Finding the pressure for a set volume per atom in Ga3AlAs4 (P-43m)

This entry finds the pressure at which the volume per atom of Ga3AlAs4 (P-43m) reaches 21.46 Å³, within 0.09 Å³. Calculations with r2SCAN in the unnamed plane-wave code supply each value. Runs are possible at 0, 2, 4 and 6 GPa only.

A first run at 0 GPa returns 22.79 Å³. So far the result is too high, and pressure lowers the volume per atom. The next run therefore uses 4 GPa and yields 21.70 Å³. The value moved toward the target without reaching it. A run further on, at 6 GPa, gives 21.25 Å³. Between the neighbouring settings 4 GPa and 6 GPa the result passes 21.46 Å³, yet neither setting reaches the tolerance. The search reports 6 GPa as the closest, with 21.25 Å³, and estimates from a straight line that the target lies at about 5.1 GPa.